### Setting the volume per atom of SiC (P6_3mc) through the choice of biaxial strain in the (10-10) plane

Question: at which biaxial strain in the (10-10) plane does the volume per atom of SiC (P6_3mc) reach 10.563 Å³, within 0.020 Å³? We answer it with calculations using PBEsol in GPAW 26.7.0. The available settings are -1, -0.5, 0, +0.5 and +1 %. There are no runs at any other setting.

The first run is at 0 % and gives 10.389 Å³. The value so far is too low. Since stretching a crystal usually gives it more volume, the next setting to try is +0.5 %, on the side that this points to. It gives 10.475 Å³. On a straight line through the last two results, the target sits at about +1.01 %. At +1 %, the nearest setting, we get 10.562 Å³. This lies within the tolerance of the target, and the search is done.

All runs so far, in the sequence in which they were made, are collected below.

| strain (%) | volume per atom (Å³) |
|---|---|
| 0 | 10.389 |
| 0.5 | 10.475 |
| 1 | 10.562 |